We looked for a crystal among 16 crystals of space group I-4 whose minimum direct gap is 4.82 eV, with a tolerance of 0.10 eV. Each candidate was calculated in turn with r2SCAN in the unnamed code. From earlier calculations we already know the volume per atom for every candidate. These values are shown here:

```
candidate	volume per atom (Å³)
Ga2CdO4	14.3
Ga2CdS4	22.9
Ca2SiGeN4	12.5
InCu2BS4	17.5
ZrHfGe2O8	10.4
Be2GeSnAs4	21.0
ZnIn2Te4	34.3
ZnCuAgGeS4	20.0
YScV2O8	11.1
NaCuRe2O8	14.7
AlGaAg2Se4	24.7
AgAuRe2O8	14.0
Ga2CdSe4	26.1
LiAl2AgS4	20.5
CdAgAuSiS4	22.1
GaAuSnS4	23.7
```

Among crystals of space group I-4, earlier results show that a smaller minimum direct gap is mostly found where the volume per atom is larger. This guided our choice.

The first candidate is Ga2CdO4, and its minimum direct gap comes out as 2.35 eV.

The result is too low. ZrHfGe2O8, with a volume per atom of 10.4 Å³, is a candidate with a smaller volume per atom, and it gives 4.86 eV.

This crystal fits the target of 4.82 eV, and the search ends after two runs.